Among 12 crystals that contain gallium, I wanted one with an elastic constant C12 of 32 GPa, to within 5 GPa. The elastic constant C12 was calculated with MACE-MPA-0 in MACE for one candidate at a time.

The table below gives the mean nearest-neighbour distance of each candidate, taken from earlier calculations.

```
candidate	mean nearest-neighbour distance (Å)
GaB3As4 (P3m1)	2.13
LuGa3O6 (R3)	1.97
GaInS3 (R3c)	2.41
Ga8As4P3N (R3m)	2.29
Y2Sc2GaN5 (R3m)	2.30
GaAlN2 (P3m1)	1.92
Al2GaIn2As5 (R3m)	2.53
LaAl2GaO6 (R3)	1.97
NbGaGeC (P3m1)	2.21
Ti2GaCuSe6 (R3)	2.50
AlGa2As3 (I-4m2)	2.48
GaIn3Sb4 (R3m)	2.80
```

For crystals that contain gallium, earlier results point to a pattern: a larger mean nearest-neighbour distance usually comes with a lower elastic constant C12. That is what I went by here.

The first candidate is Y2Sc2GaN5, and its elastic constant C12 comes out as 115 GPa. Since the result is above the target, I picked GaIn3Sb4, with a larger mean nearest-neighbour distance of 2.80 Å. Its result is 29 GPa. This crystal is the match, and the search is finished after two runs.